The band gap of W3MoSe2S6 (P3m1) should come to 0.359 eV, within 0.020 eV. Runs with optB88-vdW in CP2K 2026.2 search for the strain along [11-20] under uniaxial stress that gives it. Settings are limited to -1.5, 0, +1.5 and +3 %.

A first run at 0 % yields 0.563 eV. That is too high, and one run does not show which way to go, so a second run follows at +1.5 %: 0.456 eV. A straight line through the last two runs reaches the target at about +2.9 %. The nearest available setting, +3 %, gives 0.352 eV. The target, 0.359 eV, is reached within tolerance, so the search ends here after three runs.